# Exercise: screening crystals that contain tellurium by volume per atom

Calculations with PBEsol in VASP 6.6.1, one candidate at a time, are used to find which of 13 crystals that contain tellurium has a volume per atom of 25.67 Å³, within 0.70 Å³.

The following table gives the known mean atomic mass of each candidate.

```
candidate             mean atomic mass (u)
Pd2Sb2TeSe (P2_1)                    110.5
CdSn2Pb3Te6 (Cmmm)                   144.8
Ga2Te5 (I4/m)                        111.1
MgCd2Hg3Te6 (P3m1)                   134.7
Ta2Te2O9 (Fdd2)                       58.5
Ni3PtTe3Se (P3m1)                    104.1
FeNi2Te4 (spinel)                     97.7
Sc4Te2Se (R-3m)                       73.4
Ga2TeSe (R-3m)                        86.5
Mg3TeO6 (R-3)                         29.7
PtSn3Te8 (P-3m1)                     131.0
CdHg5Te6 (P1)                        156.7
MnFePb4Te2Se4 (P3m1)                 125.9
```

Earlier calculations on crystals that contain tellurium show that the volume per atom mostly increases with the mean atomic mass. This rule, which we apply only to crystals that contain tellurium, guides the choice.

For the first candidate, CdHg5Te6, we obtain a volume per atom of 29.98 Å³.

The result is above the target. The next candidate should have a lower mean atomic mass, so we take MgCd2Hg3Te6 (134.7 u) and obtain 34.29 Å³.

For MgCd2Hg3Te6 the result moved the wrong way. The mean atomic mass is a useful guide but not a complete one, so we continue. We are above the target, so we move to Ga2TeSe, with a lower mean atomic mass of 86.5 u. Its result is 22.19 Å³.

Drawing a straight line through the last two points, we expect the target near a mean atomic mass of 100.4 u. The closest remaining candidate is FeNi2Te4, at 97.7 u, which yields 20.62 Å³.

This goes against our rule of thumb: FeNi2Te4 lies further from the target. Clearly the mean atomic mass does not decide everything, and the search goes on. We are below the target, so we move to MnFePb4Te2Se4, with a higher mean atomic mass of 125.9 u. Its result is 26.01 Å³.

This crystal meets the requirement, and we stop here after five runs.